The aim is to find which of 16 crystals of space group R-3m has an elastic constant C13 of 115.19 GPa, within 6.00 GPa. The elastic constant C13 is calculated for one candidate at a time with PET-MAD-S 1.6 in UPET. Earlier calculations give the following values of volume per atom for the candidates.

```
candidate	volume per atom (Å³)
PdPt4	15.31
ScGaP2	17.98
La2PN	22.00
Y2ScInN4	13.26
ZrCdN2	12.76
Li4CdP2	19.18
Li4BrN	13.74
ScVC2	10.49
In2Ag3	19.85
Pb2SeS	28.13
Ta4V3C7	10.20
LuAgS2	20.68
Y2In5N7	13.09
Ba2AuClO2	26.19
PtPb3S8	25.24
Y4GaN5	13.59
```

Earlier results for crystals of space group R-3m show that a larger volume per atom mostly goes with a lower elastic constant C13. This tendency guided the choice of candidates.

The first candidate is ZrCdN2, with a calculated elastic constant C13 of 95.73 GPa.

Since the result is too low, ScVC2 is chosen next for its smaller volume per atom of 10.49 Å³. Its calculated value is 113.85 GPa.

This crystal is therefore the one sought.